Finding the thickness of a film with (11-20) faces that gives TiTaNbC3 (P3m1) the wanted density of states near the Fermi level

This search looks for the thickness of a film with (11-20) faces that gives TiTaNbC3 (P3m1) a density of states near the Fermi level of 0.374 states/eV per atom, within 0.002 states/eV per atom. All runs use LDA in the unnamed code. The available settings are 4.6, 6.2, 7.7 and 9.3 Å, and no others can be run.

We start at 4.6 Å and get 0.604 states/eV per atom. The first run already used the setting at one end of the range, and the result came out too high. That leaves only the settings on one side, so the next run uses 7.7 Å, which gives 0.375 states/eV per atom. This is close enough to the target of 0.374 states/eV per atom, which ends the search after two runs.